Using PBE in the unnamed plane-wave code, candidates among 10 crystals that contain niobium are calculated one by one until one has a static permittivity within 3.0 of 81.1. Known band gaps of the candidates, from earlier calculations, are listed below.

\begin{tabular}{lrr}
\hline
candidate & structure & band gap (eV) \\
\hline
Ba3Nb2ZnO9 & P-3m1 & 2.92 \\
NbCu3Se2S2 & Cmm2 & 1.45 \\
Ba2YNbO6 & Fm-3m & 3.03 \\
NbCu3Se4 & P-43m & 1.37 \\
Ba3MgNb2O9 & P-3m1 & 2.85 \\
NbCu3S4 & P-43m & 1.66 \\
LuNbSiGeO8 & I-4m2 & 2.87 \\
NbCu3Se3S & R3m & 1.39 \\
NbAg3Se4 & P-43m & 1.38 \\
NbCu3SeS3 & R3m & 1.56 \\
\hline
\end{tabular}

Since earlier results for crystals that contain niobium mostly pair a larger band gap with a higher static permittivity, this trend directs the search.

The search begins with NbCu3Se4, which gives 7.6.

Below the target: a larger band gap is needed, and Ba2YNbO6, at 3.03 eV, gives 85.8.

The straight line through the last two points meets the target at a band gap near 2.93 eV. The candidate closest to this is Ba3Nb2ZnO9 (2.92 eV): 79.9.

Since this result meets the target within the tolerance, this crystal is the answer.